The aim is to find which of 8 antimony-doped crystals has a change in volume per atom of 2.91 %, within 0.20 %. The change in volume per atom is calculated for one candidate at a time with r2SCAN in VASP. The table below lists the distance to the site's neighbours of each candidate as obtained in earlier calculations.

```
candidate,crystal structure,defect,mean distance to neighbours (Å)
LiHS,Pmc2_1,"Sb-doped, cell of 24 atoms",1.71
SrSiO3,cubic perovskite,"Sb-doped, cell of 40 atoms",2.03
CaMg2Bi2,P-3m1,"Sb-doped, cell of 30 atoms",3.06
SiC,wurtzite,"Sb-doped, cell of 36 atoms",2.09
Si2Sn,P3m1,"Sb-doped, cell of 36 atoms",2.60
Ga7Te10,R32,"Sb-doped, cell of 34 atoms",2.64
CdP2,Pna2_1,"Sb-doped, cell of 24 atoms",2.49
TiSi,Cmmm,"Sb-doped, cell of 32 atoms",2.88
```

Previous results for antimony-doped crystals show distance to the site's neighbours and change in volume per atom varying in opposite directions in most cases, those with a larger distance to the site's neighbours having a smaller change in volume per atom. This was used to direct the search.

The first calculation, for Sb-doped CaMg2Bi2, yields a change in volume per atom of -0.45 %. To raise the result, a candidate with a smaller distance to the site's neighbours is selected: Sb-doped Si2Sn (2.60 Å), giving 0.05 %. Since the result is too low, Sb-doped SiC is chosen next for its smaller distance to the site's neighbours of 2.09 Å. Its calculated value is 2.84 %. Its value lies within the tolerance, and it is thus the crystal sought.